How I picked one of the crystals that contain zinc for its formation energy

Here the goal is a formation energy of -1.503 eV/atom, to within 0.060 eV/atom, among 12 crystals that contain zinc. I did the calculations one by one with SevenNet-0+D3(BJ) in SevenNet. The mean atomic mass is already known for every candidate, as listed below.

\begin{tabular}{lr}
\hline
candidate & mean atomic mass (u) \\
\hline
Zn2BeCdTe2Se2 (Cmm2) & 83 \\
Zn5Cd2Te6S (R3m) & 96 \\
Zn2PbO4 (spinel) & 57 \\
MgZnSn2O6 (Pm) & 42 \\
MgZnGa4O8 (F-43m) & 35 \\
MgZnO2 (I4\_1/amd) & 30 \\
ZnSnO2 (Imma) & 54 \\
Zn2GeO4 (spinel) & 38 \\
Zn2SnO4 (spinel) & 45 \\
ZnIn2Se4 (Aem2) & 87 \\
ZnIn2Se4 (Ama2) & 87 \\
Zn2GeSnO6 (R3) & 42 \\
\hline
\end{tabular}

For crystals that contain zinc, earlier results show that those with a higher mean atomic mass mostly have a higher formation energy, so I used that to guide the choice.

I started with Zn2PbO4, which gives -1.182 eV/atom.

This is too high, so a crystal with a lower mean atomic mass is next: Zn2SnO4, with 45 u. It gives -1.507 eV/atom.

So this is the crystal I was looking for.